Target: a minimum direct gap of 2.706 eV for GaAlN2 (P3m1), within 0.010 eV. The setting varied is biaxial strain in the (0001) plane, and each run uses LDA in SIESTA 5.4.2. Before the calculations, the structures were relaxed using PBE. No settings other than -3.6, -2.4, -1.2 and 0 % are available for calculation.

At 0 %, the first result is 2.683 eV. The first run used a setting at one end of the available range, and its value was too low. Only settings on one side therefore remain, and the next is -2.4 %, which gives 2.770 eV. With the target bracketed by -2.4 % and 0 %, the next run is at -1.2 %, which gives 2.739 eV. The target of 2.706 eV sits between the results for -1.2 % and 0 %, two neighbouring settings, and neither is close enough. 0 % gives the nearer value, 2.683 eV. A linear fit between the two suggests about -0.5 %.